### Finding the right maximum zone-centre phonon frequency without LO shift among crystals that contain calcium

The goal was to find, among 12 crystals that contain calcium, a crystal with a maximum zone-centre phonon frequency without LO shift of 615.22 cm⁻¹, give or take 20.00 cm⁻¹. Candidates were calculated one by one with PBEsol in the unnamed code. Earlier calculations had already given the bulk modulus of each candidate, as listed below.

| candidate | structure | bulk modulus (GPa) |
|---|---|---|
| Ca2Ir2O5 | Pbam | 179.8 |
| CaIr2O6 | P-31m | 103.2 |
| Ba2Na4SrCaBi4 | C2/m | 26.9 |
| CaMg2Sb2 | P-3m1 | 42.6 |
| SrCaSn2O6 | Fm-3m | 160.3 |
| Ca3ZnO | Pm-3m | 51.1 |
| CaPd5Se | P4/mmm | 130.4 |
| CaRh2O6 | P-31m | 100.8 |
| Ba2SrCaCu4Bi4 | C2/m | 45.9 |
| CaCl2 | Pnnm | 21.5 |
| CaTi2PbO6 | P4mm | 96.6 |
| CaCuSe2 | P4/mmm | 57.3 |

For crystals that contain calcium, earlier results suggested that a higher bulk modulus usually meant a higher maximum zone-centre phonon frequency without LO shift, so the search followed that lead. First came Ca3ZnO, and its maximum zone-centre phonon frequency without LO shift turned out to be 276.91 cm⁻¹. Since the value was below the target, CaIr2O6 was tried next, with a higher bulk modulus of 103.2 GPa. The result was 635.19 cm⁻¹. With that result, the search had found its crystal after two runs.